## Search for a given formation energy among crystals that contain tungsten

For 10 crystals that contain tungsten, the formation energy is calculated successively with PBEsol in VASP until one is found with a value of -0.2184 eV/atom, within 0.0500 eV/atom. Previous calculations have established the mean nearest-neighbour distance of each candidate, and these values are summarized in the table.

```
candidate	mean nearest-neighbour distance (Å)
Rh2W (Cmcm)	2.667
MgCdW2O6 (Pmn2_1)	2.022
NiCu2WO6 (R3)	1.934
WMoSi3Ge (Amm2)	2.604
TaCo2Ru2W (Imm2)	2.519
TaAl2WN4 (P3m1)	1.910
ZrAl6W (C2/m)	2.699
TaNb2Ru2W (P4mm)	2.723
CuPtW6 (Pm-3)	2.532
NbReW (Cmmm)	2.706
```

Prior results for crystals that contain tungsten suggest that the formation energy is mostly higher where the mean nearest-neighbour distance is larger, and the search makes use of this relation.

The first calculation concerns NbReW and yields a formation energy of -0.0658 eV/atom. Since the value exceeds the target, the search turns to a crystal with a smaller mean nearest-neighbour distance, namely WMoSi3Ge (2.604 Å). The result is -0.4109 eV/atom. The last two results, taken along a straight line, suggest a mean nearest-neighbour distance near 2.661 Å. Among those not yet calculated, Rh2W comes closest at 2.667 Å. Its result is -0.2361 eV/atom. This crystal is therefore the one sought, and the search concludes.